The aim is to find the strain along a shortest lattice vector under uniaxial stress at which the minimum optical phonon frequency of ZrHfSe4 (single layer) reaches 51.5 cm⁻¹, to within 0.1 cm⁻¹. Calculations with LDA in VASP are used for this. The available settings are limited to 0, +1, +2 and +3 %.

The first run, at 0 %, gives 31.3 cm⁻¹. Too low at the first, end-of-range setting. That leaves settings on one side only. The next, +2 %, gives 51.3 cm⁻¹. The last step helped but did not reach the target. The next run, at +3 %, gives 51.5 cm⁻¹. That meets the target of 51.5 cm⁻¹ within the tolerance, and the search stops after three runs.